# Locating a prescribed volume per atom among crystals that contain scandium

This section reports on a search among 14 crystals that contain scandium for one with a volume per atom of 10.78 Å³, with a tolerance of 0.60 Å³. Each candidate is calculated in turn with SevenNet-0 in SevenNet. The search can draw on the mean atomic mass, which is known for each candidate and listed below.

| candidate | mean atomic mass (u) |
|---|---|
| YSc2Ga3N6 (P3m1) | 39 |
| ScAlGaInS6 (Cm) | 45 |
| ScGaB2N4 (P-42m) | 24 |
| Sc2SeO2 (I4/mmm) | 40 |
| ScAl2InAs4 (I4/mmm) | 64 |
| LaScAlBiO6 (R3) | 52 |
| ScAg (CsCl type) | 76 |
| ScRuGe (P-62m) | 73 |
| Lu5Sc3Te (P-62m) | 126 |
| ScHF2 (P4/mmm) | 21 |
| ScVGe4 (F222) | 64 |
| Sc2GaN3 (Immm) | 34 |
| ScGeSbTe2Se2 (I-4m2) | 93 |
| YMgScO4 (Aem2) | 32 |

Within crystals that contain scandium, earlier results suggest that the volume per atom is mostly larger where the mean atomic mass is higher. The candidates are chosen with this in mind.

1. The first candidate is ScVGe4, whose volume per atom comes out as 16.53 Å³.
2. As the value is too high, the search moved to a lower mean atomic mass, taking Sc2GaN3 (34 u). The outcome was 10.95 Å³.

This identifies the crystal sought, and no further candidates need to be examined.